### Matching a target bulk modulus within a set of crystals that contain yttrium

Using LDA in SIESTA 5.4.2, we look for a crystal with a bulk modulus of 90 GPa, within 5 GPa, among 10 crystals that contain yttrium. The candidates are calculated one by one.

For each candidate, the volume per atom is known from earlier calculations, as shown in the table.

| candidate | volume per atom (Å³) |
|---|---|
| YSc2InN4 (P4/mmm) | 12.17 |
| YSc2InN4 (I-4m2) | 12.14 |
| YP (rock salt) | 21.49 |
| YSc2GaN4 (P4/mmm) | 11.51 |
| YSb (rock salt) | 27.90 |
| YAs (rock salt) | 23.24 |
| YPdBi (half-Heusler) | 23.75 |
| Li2Y (cubic Laves) | 21.82 |
| YScN2 (P4/mmm) | 12.59 |
| YPtBi (half-Heusler) | 24.12 |

We pick candidates with one trend in mind. In earlier results for crystals that contain yttrium, a larger volume per atom mostly came with a lower bulk modulus.

First we calculate YScN2 and obtain 196 GPa.

We need a lower result, which points to a larger volume per atom. YAs, with 23.24 Å³, gives 90 GPa.

That meets the target of 90 GPa within the tolerance, so this is the crystal we wanted.